Among 11 crystals that contain fluorine, one with a band gap of 7.9 eV, within 0.3 eV, is sought. Candidates are calculated one at a time with HSE06@PBE in GPAW. The calculations start from structures already relaxed with r2SCAN.

Each candidate comes with a known mean atomic mass:

| candidate | mean atomic mass (u) |
|---|---|
| BiClF2 (P4/mmm) | 70.6 |
| AuF (I4_1/amd) | 108.0 |
| Cs2InAgCl2F4 (I4/mmm) | 63.5 |
| NaMgF3 (cubic perovskite) | 20.9 |
| NaMgF3 (Pnma) | 20.9 |
| CaZn3F8 (Pm-3m) | 32.4 |
| Ba2NF (P-3m1) | 76.9 |
| BiCl2F (P4/mmm) | 74.7 |
| Na2AlGaF8 (Amm2) | 24.6 |
| MgF2 (rutile) | 20.8 |
| RbF (rock salt) | 52.2 |

Within crystals that contain fluorine, mean atomic mass and band gap mostly move in opposite directions in earlier results, with a higher mean atomic mass giving a smaller band gap. This guides which candidate comes next.

The first calculation, for BiCl2F, gives 2.0 eV.

The result is too low. Next is MgF2, whose mean atomic mass is lower at 20.8 u, and it gives 9.5 eV.

A straight line through the last two results puts the target at a mean atomic mass of about 32.3 u. Of those left, CaZn3F8 comes nearest (32.4 u), and it gives 6.1 eV.

Linear estimate from the last two results: a mean atomic mass of about 26.3 u. The closest remaining candidate is Na2AlGaF8, at 24.6 u, giving 8.1 eV.

It is therefore the crystal that was sought, and no further candidates need checking.